Finding the biaxial strain in the (111) plane that gives ZrN (rock salt) a chosen volume per atom

At which biaxial strain in the (111) plane does the volume per atom of ZrN (rock salt) reach 12.14 Å³, within 0.02 Å³? We answer this with MACE-MPA-0 calculations in MACE. The calculations cover only the settings -2.4, -1.6, -0.8 and 0 %.

We start the search at −2.4 %, which gives 11.93 Å³. The value so far is too low. Since stretching a crystal usually gives it more volume, the next run moves to −0.8 %, which gives 12.14 Å³. Here the result reaches the target of 12.14 Å³ within the tolerance, and the search ends.